Screening films with (001) faces for a target surface energy

Calculations with r2SCAN in VASP 6.6.1 were run on one candidate at a time to find which of 12 films with (001) faces had a surface energy of 0.43 J/m², within 0.08 J/m². Earlier calculations had already given mean nearest-neighbour distance for every candidate. These values are listed below.

```
candidate      crystal structure    film  mean nearest-neighbour distance (Å)
CaBi2(001)                  Cmcm  11.3 Å                                3.203
TlCl(001)              rock salt   9.5 Å                                3.138
TiC(001)               rock salt  10.7 Å                                2.128
MgF2(001)                 rutile   6.0 Å                                1.891
Nb3CN2(001)                 Immm   9.4 Å                                2.124
In(001)                   I4/mmm  15.7 Å                                3.282
Ag2Pt3(001)                 C2/m  13.5 Å                                2.744
MgSe(001)              rock salt   5.4 Å                                2.631
W3Mo2(001)                  C2/m  10.0 Å                                2.648
TaNb2Al9(001)               Immm   5.7 Å                                2.698
ZrC(001)               rock salt  11.7 Å                                2.308
SiO2(001)               P4_12_12   7.1 Å                                1.575
```

In earlier results for films with (001) faces, a lower surface energy was mostly found where the mean nearest-neighbour distance was larger. This trend guided the search. TiC(001) was calculated first and gave 1.80 J/m². The result was above the target, so the next candidate had a larger mean nearest-neighbour distance. This was Ag2Pt3(001) (2.744 Å), which gave 1.33 J/m². Since the last result exceeded the target, CaBi2(001) was tried next, as its mean nearest-neighbour distance of 3.203 Å was larger. It gave 0.57 J/m². To bring the value down toward the target, In(001) was taken next for its larger mean nearest-neighbour distance of 3.282 Å. The result was 0.42 J/m². This crystal was within the tolerance of the target, and the search ended after four runs.